# Target ionisation energy in films with (100) faces

The aim is to find which of 16 films with (100) faces has an ionisation energy of 7.6 eV, within 0.1 eV. The ionisation energy is calculated for one candidate at a time with HSE06@PBE in GPAW. The crystal structures were relaxed with PBEsol before these calculations. The table lists the band gap of each candidate, taken from earlier calculations.

| candidate | crystal structure | film | band gap (eV) |
|---|---|---|---|
| ZnTl2GeSe4(100) | I-42m | 11.9 Å | 1.103 |
| Al4GaAs5(100) | Imm2 | 8.0 Å | 1.772 |
| ZnCd2SeS2(100) | Imm2 | 6.1 Å | 2.792 |
| HfSnS4(100) | P2_1 | 18.6 Å | 1.353 |
| SiGeO4(100) | C2/m | 13.1 Å | 2.115 |
| ZrO2(100) | – | 8 Å, O at the surface | 5.498 |
| Y10Se2O13(100) | – | 11 Å, Se at the surface | 2.376 |
| Li2GeO3(100) | Cmc2_1 | 9.6 Å | 5.571 |
| SrZnNF(100) | P4/nmm | 7.3 Å | 2.103 |
| CsHF2(100) | I4/mcm | 15.3 Å | 8.422 |
| PbClF(100) | P4/nmm | 10.2 Å | 4.551 |
| ZrHfO4(100) | P2_1 | 5.0 Å | 5.140 |
| RbTlO(100) | P4/nmm | 5.1 Å | 1.964 |
| Ga2O3(100) | C2/m | 11.9 Å | 3.969 |
| ZnCdHgTe3(100) | Imm2 | 9.0 Å | 1.823 |
| Rb2S3(100) | Cmc2_1 | 11.0 Å | 2.492 |

In earlier results for films with (100) faces, the band gap and the ionisation energy mostly rise together: a larger band gap comes with a higher ionisation energy. This is used to select candidates. The first calculation, for CsHF2(100), yields an ionisation energy of 9.3 eV. The value exceeds the target, so the search moves to a smaller band gap. Li2GeO3(100), at 5.571 eV, gives 7.6 eV. With this result the target of 7.6 eV is met, and the search stops after two runs.